We searched for the strain along [100] under uniaxial stress that brought the mean nearest-neighbour distance of Si3SnC4 (Amm2) to 1.9273 Å, within 0.0005 Å, using GFN1-xTB calculations in tblite 0.8.0. The available settings were -1.6, -0.8, 0, +0.8 and +1.6 %, and no runs were made at other values.

Starting at 0 %, the calculation returned 1.9301 Å. The next setting followed from physics: stretching a crystal usually moves its atoms apart. As the value was too high, we ran -1.6 %, which gave 1.9249 Å.

From the last two runs, a linear estimate placed the target near -0.86 %. We used the closest available setting, -0.8 %, and obtained 1.9275 Å. The value fell within the tolerance around the target of 1.9273 Å, which ended the search.